We search 12 crystals of two elements for a density of 9.16 g/cm³ within 0.50 g/cm³, running PBEsol+D3 in GPAW for one candidate after another.

The candidates and their known mean atomic masses are listed here.

| candidate | structure | mean atomic mass (u) |
|---|---|---|
| Cu3Ge | P-6m2 | 66 |
| MgS3 | Pmm2 | 30 |
| Ti3Al | Fm-3m | 43 |
| NiSi2 | fluorite | 38 |
| Rh3Ir | Cu3Au type | 125 |
| AlRu | CsCl type | 64 |
| Au3Pd | Cu3Au type | 174 |
| PbTe | rock salt | 167 |
| Fe3Ge | Fm-3m | 60 |
| WC | WC type | 98 |
| Ti3Sn | Fm-3m | 66 |
| GaN | zinc blende | 42 |

For crystals of two elements, earlier results link a higher mean atomic mass to a higher density in most cases. This trend guides which candidate is tried next.

The first candidate is GaN, with a density of 5.96 g/cm³. Below the target, so the search turns to a higher mean atomic mass. Cu3Ge, at 66 u, yields 8.83 g/cm³. With this result, the sought crystal is found and the search is complete.